Goal: find the biaxial strain in the (0001) plane at which TiB2 (P6/mmm) has a Drude plasma energy of 3.930 eV, give or take 0.020 eV. Method: r2SCAN in the unnamed plane-wave code. Calculations were possible at -4.5, -3, -1.5 and 0 %, and at no other settings.

Starting at 0 % gives 3.793 eV. The value from the first run is too low, and that run used the end setting of the range. So the only settings worth trying are on the opposite side. With −1.5 % the result is 3.940 eV. This one is inside the tolerance, and the search ends with two runs.